The task in this entry is to find the share of Ga replaced by Al at which the lattice parameter c of Ga2O3 (C2/m) comes to 5.64 Å, with a tolerance of 0.01 Å. I use PET-MAD-S 1.6 in UPET 0.3.1. I can only run calculations at the following settings: 0, 25, 50, 75 and 100 %.

A first calculation at 100 % yields 5.62 Å. I began at an extreme setting, and the value came out too low. That leaves the settings on a single side, and of these I take 75 % next. The result is 5.67 Å. Since the settings 75 % and 100 % are adjacent and bracket 5.64 Å without either coming within the tolerance, no setting satisfies the target. I take 100 %, with 5.62 Å, as the closest result. Linear interpolation between the two suggests about 90 %.